This search covers 11 crystals of two elements. The aim is a band gap of 3.92 eV, with a tolerance of 0.07 eV, and the band gap is computed with MS2 in VASP for one candidate at a time. We did not relax the structures with the same method. They had been relaxed with rev-vdW-DF2 before these calculations.

The mean atomic mass is already known for each candidate and is listed in the table below.

```
candidate,mean atomic mass (u)
MoSe2 (P6_3/mmc),84.6
BN (P6_3/mmc),12.4
PbO (Cmce),111.6
PbO (Pmn2_1),111.6
WTe2 (P6_3/mmc),146.3
NiCl2 (CdI2 type),43.2
MnCl2 (CdI2 type),41.9
GeO (Pmn2_1),44.3
MoS2 (P6_3/mmc),53.4
PbO (wurtzite),111.6
MoTe2 (P6_3/mmc),117.0
```

We let earlier results guide the search. For crystals of two elements, those with a higher mean atomic mass have mostly shown a smaller band gap.

The first candidate is PbO (wurtzite), and its band gap comes out as 1.73 eV. The target lies higher, so we went to a crystal with a lower mean atomic mass: BN, at 12.4 u, which gives 3.96 eV. This crystal meets the target within the tolerance, so no further candidates were needed after two runs.